### TiSnPb2O6 (P4/mmm): finding the pressure that gives a chosen minimum direct gap

At what pressure does the minimum direct gap of TiSnPb2O6 (P4/mmm) reach 2.46 eV, within 0.01 eV? Calculations with PBEsol in Quantum ESPRESSO 7.5 answer this question. The available runs are limited to 0, 3, 6, 9 and 12 GPa.

The first run, at 6 GPa, gives 2.40 eV. The first result is too low. A second run at 0 GPa is needed to see the trend, and it gives 2.30 eV. By a linear estimate, the target lies at about 9.6 GPa. The closest setting we can use is 9 GPa, which gives 2.43 eV. A linear estimate from the last two runs puts the target near 11.1 GPa. We run at 12 GPa, the closest available setting, and obtain 2.46 eV. With this result the target is met within the tolerance. In total the search took four runs.